For Hf2TiVO8 (Cm), the biaxial strain in the (001) plane is sought at which the volume per atom comes to 14.05 Å³, with a tolerance of 0.03 Å³. Each run uses MACE-MPA-0+D3(BJ) as implemented in MACE 0.3.16. The available runs are restricted to the settings 0, +1.2, +2.4 and +3.6 %.

The search starts at 0 %, where the result is 13.37 Å³.

The last value was too low. Because stretching a crystal usually gives it more volume, the search continued at +1.2 %, where the value is 13.59 Å³.

The last two results, joined by a straight line, reach the target at roughly +3.7 %. At +3.6 %, the nearest available setting, the result is 14.04 Å³.

The result agrees with the target of 14.05 Å³ within the tolerance, so no further run is needed.